Calculations at the r2SCAN level in VASP 6.6.1 were used to locate the biaxial strain in the (0001) plane at which V2InC (P6_3/mmc) attains a strain normal to the plane of 2.031 %, to within 0.200 %. Runs can be carried out only at -3, -1.5, +1.5 and +3 %, with no intermediate settings.

At +3 %, the initial run returns −2.600 %.
So far the value is too low. It is known that a crystal that is stretched in a plane usually gets thinner across it, and the search therefore continues with +1.5 %, for which we obtain −1.207 %.
From a straight line through the last two points, the target should lie at roughly −2.0 %. The run at −1.5 %, the nearest setting available, yields 1.012 %.
The linear estimate based on the last two runs is about −2.9 %, and the closest setting that can be used, −3 %, gives 2.075 %.
With this result inside the tolerance, the search stops, having taken four runs in total.

The table below lists all of the runs described above, in the order in which they were carried out.

```
strain (%)  normal strain (%)
3                      −2.600
1.5                    −1.207
−1.5                    1.012
−3                      2.075
```